**Tuning the volume per atom of Sn (diamond) by biaxial strain in the plane normal to [001]**

This search determines the biaxial strain in the plane normal to [001] that gives Sn (diamond) a volume per atom of 35.73 Å³ within 0.08 Å³. Each run is a PBE calculation in the unnamed plane-wave code. Only the following settings can be computed: -3, -2.5, -2, -1.5, -1, 0, +0.5, +1.5, +2.5 and +3 %.

Starting at 0 %, the result is 36.87 Å³. The next run uses -2.5 % and gives 35.88 Å³. It was chosen because the value so far is too high and stretching a crystal usually gives it more volume. From a straight line through the two latest points, the target lies at about -2.88 %. At -3 %, the nearest setting, the result is 35.68 Å³. The value falls inside the tolerance, which ends the search.